Search among 13 films that contain rubidium for a minimum direct gap of 5.257 eV, tolerance 0.200 eV. Each candidate run separately with PBE in Quantum ESPRESSO.

Below is the mean nearest-neighbour distance for every candidate, taken from earlier calculations.

| candidate | crystal structure | film | mean nearest-neighbour distance (Å) |
|---|---|---|---|
| RbKS(111) | – | 9 Å, K at the surface | 3.3538 |
| RbAu(110) | CsCl type | 14.8 Å | 3.5879 |
| CsRbS(111) | – | 9 Å, Cs at the surface | 3.4167 |
| RbLaO2(11-20) | R-3m | 7.5 Å | 2.4131 |
| RbNaS(111) | – | 9 Å, Na at the surface | 3.3039 |
| RbF(001) | rock salt | 5.7 Å | 2.7732 |
| Rb2S3(100) | Cmc2_1 | 11.3 Å | 2.5749 |
| RbCuTe(100) | P4/nmm | 7.1 Å | 2.8811 |
| CsRbGeF6(110) | F-43m | 9.5 Å | 2.1044 |
| RbKGeF6(11-20) | P3m1 | 8.8 Å | 2.0349 |
| Rb2S(111) | antifluorite | 4.5 Å | 3.3973 |
| Cs4RbF5(010) | C2/m | 6.4 Å | 2.8759 |
| Rb2TiCl6(111) | Fm-3m | 17.7 Å | 2.6249 |

We pick using a trend seen before in films that contain rubidium. Those with a larger mean nearest-neighbour distance mostly have a smaller minimum direct gap. The trend is not assumed beyond films that contain rubidium.

Run 1 is RbLaO2(11-20). Its minimum direct gap comes out at 2.039 eV. Too low a result points to a smaller mean nearest-neighbour distance, and RbKGeF6(11-20), at 2.0349 Å, is calculated next, yielding 5.269 eV. So this crystal meets the target of 5.257 eV. Search finished after two runs.